Using MACE-MPA-0+D3(BJ) in MACE 0.3.16, we determine the strain along [11-20] under uniaxial stress at which WMoSe3S (P3m1) attains a volume per atom of 19.90 Å³, to within 0.02 Å³. We compute this quantity only at -1.6, -0.8, 0, +0.8 and +1.6 %.

The first run, at -1.6 %, gives 19.51 Å³. The value so far is too low. Since stretching a crystal usually gives it more volume, the next run uses 0 %, which gives 19.71 Å³. A straight line through the last two runs reaches the target at about +1.52 %. The nearest available setting, +1.6 %, gives 19.91 Å³. The result meets the tolerance, and no further runs are needed.